On the strain along the line at right angles to a shortest lattice vector under uniaxial stress required for a given film height of Ni2PBr2Cl (single layer)

The question is at which strain along the line at right angles to a shortest lattice vector under uniaxial stress the film height of Ni2PBr2Cl (single layer) reaches 5.30 Å, within 0.01 Å. I approached it with MACE-MPA-0 calculations in MACE. The available settings are limited to -3, -1.5, 0, +1.5 and +3 %, so the answer has to be taken from among these.

At -3 %, the calculation gives 5.45 Å.

With the first run at the end of the available range giving a value that is too high, all remaining settings lie on one side of it. Of these, 0 % is tried next and gives 5.38 Å.

A straight line through the last two runs reaches the target at about +3.4 %. The nearest available setting is +3 %, which gave 5.31 Å.

That is close enough to the target of 5.30 Å, and the search concludes after three runs.

For completeness, the runs are listed here in the order in which they were done.

\begin{tabular}{lr}
\hline
strain (\%) & height (Å) \\
\hline
-3 & 5.45 \\
0 & 5.38 \\
3 & 5.31 \\
\hline
\end{tabular}